The biaxial strain in the (001) plane required for a chosen in-plane stress in CrOsO6 (P4/mbm)

The problem is to find the biaxial strain in the (001) plane at which the in-plane stress of CrOsO6 (P4/mbm) reaches −1.18 GPa, within 0.30 GPa. Calculations with PBEsol in SIESTA are used to answer it. Runs may be carried out at -1, -0.5, +0.5 and +1 %, and at no other settings.

Starting at +1 %, we obtain 2.47 GPa. As the value found so far is too high and more stretching needs more tensile stress, the search continues with +0.5 %. The result at this setting is 1.25 GPa.

Drawing a straight line through the two most recent points, we expect the target at roughly −0.50 %. The closest setting we can use is −0.5 %. It gives −1.39 GPa. The result therefore meets the target within the tolerance. In total, three runs were needed.